Target: a mean nearest-neighbour distance of 1.915 Å for Si6GeC5 (P31m), give or take 0.001 Å. The setting to find is the strain along [11-20] under uniaxial stress. Calculations are done with r2SCAN in VASP. The available settings are -3, -1.5, 0, +1.5 and +3 %. There are no runs at any other setting.

The first calculation, at 0 %, yields 1.938 Å. Current value: too high. The physics says that stretching a crystal usually moves its atoms apart, so the next setting is −3 %, and it yields 1.916 Å. Inside the tolerance. The search finishes after two runs.